A search is made among 11 crystals of four elements for a maximum zone-centre phonon frequency without LO shift of 574 cm⁻¹, within 20 cm⁻¹. One candidate at a time is calculated, with PBE in VASP. Earlier calculations give the following values of bulk modulus for the candidates.

```
candidate           bulk modulus (GPa)
Al2Ga2SbAs3 (R3m)                   58
MgZnCd2O4 (P3m1)                   101
Cd4Te2SeS (P3m1)                    41
Li2TaCo3O8 (R-3m)                  136
Li2PbAsN (P4/mmm)                   60
LaLuGa2O6 (P4/mmm)                 181
NaSrIn3P4 (P-43m)                   44
Al2BSb2As (P3m1)                    63
RbKIBr (P4/mmm)                     11
NaLiNb2O4 (P-3m1)                  152
NaLaAsI (P4/mmm)                    38
```

Among crystals of four elements, a higher bulk modulus has mostly gone with a higher maximum zone-centre phonon frequency without LO shift in earlier results. The choice is guided by this.

The first candidate is RbKIBr, with a maximum zone-centre phonon frequency without LO shift of 102 cm⁻¹.

Since the last value falls short of the target, a candidate with a higher bulk modulus is chosen. Li2TaCo3O8 (136 GPa) gives 690 cm⁻¹.

A straight line through the last two results puts the target at a bulk modulus of about 111 GPa. Of those left, MgZnCd2O4 comes nearest (101 GPa) and gives 576 cm⁻¹.

The crystal sought has been found.